Finding a crystal with a chosen elastic constant C13 among crystals that contain aluminium

Which of 10 crystals that contain aluminium has an elastic constant C13 of 65.4 GPa, within 2.0 GPa? I calculate the elastic constant C13 candidate by candidate with PET-OMAD-S+D3(BJ) in UPET. Before starting, I collect the known mean nearest-neighbour distance of each candidate from earlier calculations in a table.

| candidate | mean nearest-neighbour distance (Å) |
|---|---|
| Al4InP5 (R3m) | 2.36 |
| Sc2Al3GaN6 (P3m1) | 2.08 |
| AlGa3P4 (P-4m2) | 2.34 |
| AlGa2N3 (I-4m2) | 1.91 |
| CaAl2S4 (spinel) | 2.45 |
| Al2GaSbAs2 (I-4m2) | 2.48 |
| AlGa4Sb5 (R3m) | 2.62 |
| Al4B3As6N (R3m) | 2.09 |
| GaAlSb2 (I-42d) | 2.62 |
| Al2SbAs (P3m1) | 2.50 |

Among crystals that contain aluminium, a larger mean nearest-neighbour distance has mostly gone with a lower elastic constant C13 in earlier results. I let this guide my choice.

1. I begin with Al2SbAs and obtain an elastic constant C13 of 36.0 GPa.
2. The last value is too low. I continue with AlGa3P4, whose mean nearest-neighbour distance of 2.34 Å is smaller, and get 65.5 GPa.

The result is close enough to 65.4 GPa, so this crystal is my answer.